The task is to find, among 14 crystals that contain sulfur, one with a Young's modulus of 77.1 GPa, within 2.0 GPa. Candidates are calculated one by one with PET-OMat-S in UPET.

We start from earlier calculations of the formation energy. The table gives it for every candidate.

```
candidate      structure  formation energy (eV/atom)
MgCd2Se2S           P3m1                       -0.74
MnCrSeS             P3m1                       -0.42
CdPb4Te4S            R3m                       -0.40
Y3BePS4            P-43m                       -1.56
Zn2Cd3Te2Se2S         Cm                       -0.56
Zn2Hg3Se2S3           Cm                       -0.38
ScTlS2              R-3m                       -1.38
Ti2FeSeS3             Cm                       -1.07
Zn4Hg4SeS7          P3m1                       -0.43
CuGeTeS              R3m                       -0.04
MgCu2SiS4         Pmn2_1                       -0.71
Cu8Se3S5            P3m1                       -0.16
Ag4TeSe2S3          C2/m                        0.00
Zn4TeSe2S             Cm                       -0.65
```

Among crystals that contain sulfur, those with a higher formation energy mostly have a lower Young's modulus. We use this trend to choose the next candidate.

First comes Ag4TeSe2S3. The calculated Young's modulus is 52.3 GPa. Too low. Next comes CdPb4Te4S, whose formation energy is lower at -0.40 eV/atom. Its result is 15.5 GPa. CdPb4Te4S does not follow the rule of thumb. Its result lies further from the target. The formation energy is clearly not the only factor, and the search goes on. Since the result is too low, the next choice is ScTlS2, with a lower formation energy of -1.38 eV/atom. The calculation gives 72.5 GPa. A straight line through the last two results puts the target at a formation energy of about -1.46 eV/atom. Of the remaining candidates, Y3BePS4 comes nearest, at -1.56 eV/atom. It gives 76.6 GPa. Its result lies within the tolerance of the target value, 77.1 GPa. This crystal is the one sought.